### Tuning the in-plane stress of Te (Pm-3m) through the biaxial strain in the (001) plane

At which biaxial strain in the (001) plane does the in-plane stress of Te (Pm-3m) reach 2.429 GPa, within 0.300 GPa? We answer this with LDA calculations in GPAW. Runs are only possible at the following settings: -2, -1, +1 and +2 %.

The first run, at +1 %, gives 1.218 GPa. It is well established that more stretching needs more tensile stress. With the current value too low, the sensible next choice is +2 %, and it yields 2.464 GPa. Since this lies within the tolerance, no further runs are needed.